We want to find the biaxial strain in the (010) plane at which Cd7Te2Se2S3 (Imm2) has a mean nearest-neighbour distance of 2.643 Å, allowing 0.001 Å either way. Each run is a calculation with PBE in VASP. Runs are available at -1, -0.5, 0, +0.5 and +1 % and at no other settings.

Starting at 0 %, the calculation returns 2.640 Å.

Our current value is too low. Because stretching a crystal usually moves its atoms apart, the next run uses +0.5 %, and the result is 2.643 Å.

This is close enough: +0.5 % gives 2.643 Å, so the target of 2.643 Å is met after two runs.